# A crystal with a chosen ionisation energy among sheets that contain indium

Which of 12 sheets that contain indium has an ionisation energy of 5.00 eV, within 0.06 eV? We calculate the ionisation energy for one candidate at a time, using PBE+D3(BJ) in VASP.

The table below lists the mean nearest-neighbour distance of each candidate. These values come from earlier calculations.

```
candidate                         form  mean nearest-neighbour distance (Å)
In3TeSeS                      2 layers                               2.6358
InAgCl4                   single layer                               2.5624
In2Te5                        2 layers                               2.8285
AlGaIn2Se6                single layer                               2.4953
GaIn2Se2S                 single layer                               2.5320
ScInS3                    single layer                               2.5099
In3Se2S                   single layer                               2.5996
MgIn2Se4                  single layer                               2.5835
GaIn3Se4                      2 layers                               2.5879
GaInSe2                       3 layers                               2.5721
In4Se3S                       2 layers                               2.6152
InTe        parallel, Te over a hollow                               2.8251
```

For sheets that contain indium, earlier results show that the mean nearest-neighbour distance and the ionisation energy mostly move in opposite ways. So a larger mean nearest-neighbour distance points to a lower ionisation energy. I chose candidates with this in mind.

We start with GaInSe2. The result is 5.35 eV. The result is above the target. The next candidate should have a larger mean nearest-neighbour distance. We choose In3TeSeS, at 2.6358 Å. It gives 5.44 eV. For In3TeSeS, the result went the wrong way. The rule of thumb does not hold here. The mean nearest-neighbour distance alone does not decide the result. The search goes on. Since the result is too high, we look for a larger mean nearest-neighbour distance. InTe has 2.8251 Å. Its result is 4.99 eV. That matches the target of 5.00 eV within the tolerance. The search ends with this crystal.